### Pressure needed for a chosen lattice parameter c in Si3GeC2 (P3m1)

Goal: find the pressure that gives Si3GeC2 (P3m1) a lattice parameter c of 19.15 Å, to within 0.06 Å. Each run is a MACE-MPA-0 calculation in MACE. The search is limited to 0, 5, 10, 15 and 20 GPa. Runs at other settings are not possible.

Starting at 0 GPa yields 19.53 Å.

Because pressure usually shortens the lattice parameters, a result that is too high calls for a move toward 10 GPa. That run gives 18.83 Å.

A straight line through the last two runs reaches the target near 5.4 GPa. The closest available setting is 5 GPa, which gives 19.12 Å.

The value is close enough. The search ends after three runs.